**Screening crystals that contain oxygen by band gap**

Among 12 crystals that contain oxygen, the aim was a band gap of 5.196 eV to within 0.200 eV. Each candidate was calculated in turn with mBJ in VASP 6.6.1. The geometries used here came from an earlier relaxation with PBEsol.

The known mean atomic mass of all candidates is given below.

| candidate | mean atomic mass (u) |
|---|---|
| SrSnO3 (I4/mcm) | 50.9 |
| Sr2HfTiO6 (Pmm2) | 49.8 |
| Ca4Ti2SiGeO12 (I4/mmm) | 27.4 |
| Al3Ga3WO12 (R3) | 35.0 |
| ScGaO3 (R3c) | 32.5 |
| Cd2SiSnO6 (R3) | 46.8 |
| Sr2ScTaO6 (Amm2) | 49.7 |
| SiGeO4 (C2) | 27.5 |
| ZrGeO4 (Pmn2_1) | 38.0 |
| HfV3O8 (P-4m2) | 38.3 |
| ZrHfPb2O6 (Pmm2) | 78.0 |
| Y4P2O3 (P-6m2) | 51.7 |

Among crystals that contain oxygen, earlier results had shown that the band gap was mostly smaller where the mean atomic mass was higher. We used this to pick candidates.

The first candidate was ScGaO3, with a band gap of 5.947 eV. To bring the value down, we picked HfV3O8, with a higher mean atomic mass of 38.3 u, and obtained 0.000 eV. From a straight line through the two latest results, the target lay near a mean atomic mass of 33.2 u. We took Al3Ga3WO12, at 35.0 u, and obtained 4.028 eV. The search closed after three runs without a result. Judged by the values obtained and the rule guiding the search, the mean atomic mass sought lay between 32.5 u and 35.0 u. None of the candidates not yet computed fell within those limits. The closest value was 5.947 eV, for ScGaO3.